Goal: an electron affinity of 3.944 eV for InSb (wurtzite), within 0.020 eV, by adjusting the thickness of a film with (10-10) faces. Calculations: PBEsol, GPAW. Runs are possible at 4, 8, 11.9 and 15.9 Å and at no other settings.

At 11.9 Å the result is 3.994 eV.

The result is too high. I made a second run at 8 Å to find the direction, and it gives 3.937 eV.

That is within the tolerance, so the search ends here.